The question is which of 11 crystals that contain tin reaches an estimated Vickers hardness of 4.89 GPa, with a tolerance of 0.40 GPa. LDA calculations in CP2K test one candidate at a time. The following values of volume per atom for the candidates come from earlier calculations.

```
candidate  structure  volume per atom (Å³)
Si6SnC            Pm                18.265
Si2Ge2SnC       Imm2                18.346
Ge7Sn          P-43m                23.187
Si4Ge5Sn         I-4                21.712
Si4GeSn3          P2                24.356
Si4GeSn3          Cm                24.413
Si6GeSn5          Cm                26.655
Si3Sn5         P-43m                27.512
SnC         wurtzite                15.213
Ge5SnC6         P31m                12.012
GeSn2C          P3m1                20.762
```

The choice rests on earlier results for crystals that contain tin, in which a larger volume per atom mostly comes with a lower estimated Vickers hardness.

1. First up is Si4Ge5Sn, with a result of 8.57 GPa.
2. Too high, so the search moves to a larger volume per atom. Si4GeSn3 (P2), at 24.356 Å³, gives 6.66 GPa.
3. By a straight line through the last two results, the target lies at a volume per atom of roughly 26.806 Å³. Next is Si6GeSn5 (26.655 Å³), with a result of 5.13 GPa.

This crystal is the one that was looked for, so the search ends here.